This search looks for a crystal with a band gap of 7.653 eV, within 0.200 eV, among 14 crystals that contain gallium. Each candidate is calculated separately with HSE06 as implemented in VASP 6.6.1. The calculations used structures previously relaxed with r2SCAN.

The candidates and their known mean atomic mass are listed below.

| candidate | mean atomic mass (u) |
|---|---|
| Al2GaInSb4 (R3m) | 90.7 |
| Al3GaRu2 (C2) | 58.8 |
| Ga2SbAs (P3m1) | 84.0 |
| Ga3Os (P4_2/mnm) | 99.8 |
| Ga2BP3 (I-4m2) | 40.5 |
| GaInAsP (Cm) | 72.6 |
| AlGaCu2O4 (Imm2) | 36.0 |
| YGaInN3 (Imm2) | 52.6 |
| ScGa3O6 (Cm) | 35.0 |
| GaH3NF3 (Aem2) | 18.0 |
| AlGaS2 (I4/mcm) | 40.2 |
| AlGaBSb3 (Imm2) | 78.8 |
| Al2Ga3In4BSb10 (C2) | 97.5 |
| Ga2SbP (P-4m2) | 73.0 |

Earlier results for crystals that contain gallium show that those with a higher mean atomic mass mostly have a smaller band gap. This guides the choice of candidates. The first calculation, for Al2GaInSb4, gives 0.808 eV. As the result lies below the target, GaH3NF3 is chosen next for its lower mean atomic mass of 18.0 u. It yields 7.588 eV. The result agrees with the target of 7.653 eV within the tolerance, and this crystal is therefore the one that was sought.